Here 12 films that contain barium are searched for an ionisation energy of 3.3 eV, within 0.2 eV. PBE0@PBE runs in GPAW 26.7.0 take them one after another. The crystal structures were relaxed beforehand with r2SCAN. Candidates and their band gap, from earlier calculations:

| candidate | crystal structure | film | band gap (eV) |
|---|---|---|---|
| Ba2YTaO6(110) | Fm-3m | 8.9 Å | 4.45 |
| BaCd2P2(10-11) | P-3m1 | 3.4 Å | 2.43 |
| BaClF(100) | P4/nmm | 8.7 Å | 7.02 |
| CsBaI3(010) | Pnma | 5.2 Å | 5.75 |
| BaZrO3(100) | I4/mcm | 11.9 Å | 6.06 |
| BaAgAs(11-20) | P6_3/mmc | 9.0 Å | 1.57 |
| BaBr2(001) | Pnma | 9.9 Å | 6.43 |
| Ba2Li2CS(11-20) | P-6m2 | 8.3 Å | 1.00 |
| BaCdAsF(100) | P4/nmm | 8.8 Å | 2.19 |
| BaCl2(001) | Pnma | 9.4 Å | 7.26 |
| BaMgC2O6(11-20) | R-3m | 7.5 Å | 6.50 |
| BaSe(001) | rock salt | 16.7 Å | 3.49 |

For films that contain barium, a larger band gap has mostly come with a higher ionisation energy in earlier results, and the choice uses this.

1. Ba2YTaO6(110) comes first, with an ionisation energy of 6.9 eV.
2. Above target, so Ba2Li2CS(11-20) is chosen for its smaller band gap of 1.00 eV. It yields 2.9 eV.
3. The last two points suggest, on a straight line, a band gap of about 1.34 eV. With 1.57 eV, BaAgAs(11-20) is the closest remaining choice, giving 4.1 eV.

In total, three runs were made. Following the rule that guided the search, the results point to a band gap between 1.00 eV and 1.57 eV. No untried candidate has a band gap there. The closest one was Ba2Li2CS(11-20), at 2.9 eV. This ends the search without a match.